In this exercise, the biaxial strain in the (100) plane is varied until the volume per atom of Ta2MnSnO8 (C2/m) lies within 0.020 Å³ of 14.741 Å³. The volume per atom is calculated with PBEsol in VASP. Keep in mind that calculations are possible at 0, +0.8, +1.6 and +2.4 % only.

Starting at 0 %, the result is 14.368 Å³. So far the result is too low, and it is known that stretching a crystal usually gives it more volume. The search therefore continues with +1.6 % and obtains 14.614 Å³. A straight line through the last two runs reaches the target at about +2.43 %. The nearest available setting is +2.4 %, which gives 14.739 Å³. The target of 14.741 Å³ is now met within the tolerance, and the search is complete.